Tuning the volume per atom of In8Te2Se3S3 (P3m1) by share of In replaced by Al

Calculations with MACE-MPA-0+D3(BJ), done in MACE, are used to find the share of In replaced by Al at which the volume per atom of In8Te2Se3S3 (P3m1) comes to 29.365 Å³, within a tolerance of 0.300 Å³. For reference, the available settings are 0, 12.5, 50, 75 and 100 %, and no others.

At 50 %, the first calculation yields 27.581 Å³.

The value is below the target, and a single run cannot tell the direction, so we try 75 % next. The result is 26.425 Å³.

From the last two runs, a linear estimate gives roughly 11 %. The next run is at 12.5 %, the nearest available setting, with a result of 29.349 Å³.

This lies within the tolerance, so the search ends after three runs.

The table below lists every run described above, in the order in which they were made.

```
share replaced (%),volume per atom (Å³)
50,27.581
75,26.425
12.5,29.349
```